Finding the share of As replaced by N that gives Ga3In2As5 (C2) a chosen lattice parameter c

At which share of As replaced by N does the lattice parameter c of Ga3In2As5 (C2) reach 7.8664 Å? We allow a tolerance of 0.0900 Å and find the answer with PBEsol calculations in Quantum ESPRESSO. We cannot choose any setting we like here. The only ones we can run are 0, 40, 60, 80 and 100 %.

The first run, at 100 %, gives 7.3725 Å.

With 60 %, the next run gives 7.9016 Å. We chose this setting because the first run, made at one end of the range, gave a value that was too low, which leaves only the settings on one side.

This is within the tolerance, so we stop. In total the search needed two runs.

If we want exactly 7.8664 Å, interpolating between the runs gives a setting of about 62.7 %.